**Search among crystals of space group C222_1 for a target band gap**

We searched 10 crystals of space group C222_1 for one with a band gap of 2.5 eV (within 0.1 eV). Candidates were calculated one after another with PBEsol in GPAW. The candidates and their already known mean atomic masses were as follows.

| candidate | mean atomic mass (u) |
|---|---|
| NaLiAl2Se4 | 50.0 |
| Si2Ge3Sn | 65.5 |
| K4ZnSb2 | 66.5 |
| CsLaSi4 | 64.0 |
| K4ZnAs2 | 53.1 |
| Sc3TaO7 | 38.9 |
| In3As2P | 87.5 |
| K4ZnBi2 | 91.4 |
| Zn5TeSeS3 | 63.0 |
| K4ZnP2 | 40.5 |

The choice followed earlier results for crystals of space group C222_1, in which a higher mean atomic mass was mostly accompanied by a smaller band gap. First calculated was CsLaSi4, with a band gap of 0.0 eV. This was too low, so a crystal with a lower mean atomic mass came next: Sc3TaO7, whose mean atomic mass is 38.9 u. It gave 3.4 eV. A straight line through the last two results put the target at a mean atomic mass of about 45.5 u. The nearest remaining candidate was NaLiAl2Se4 (50.0 u), which gave 2.5 eV. The result was within the tolerance, and the search ended with this crystal.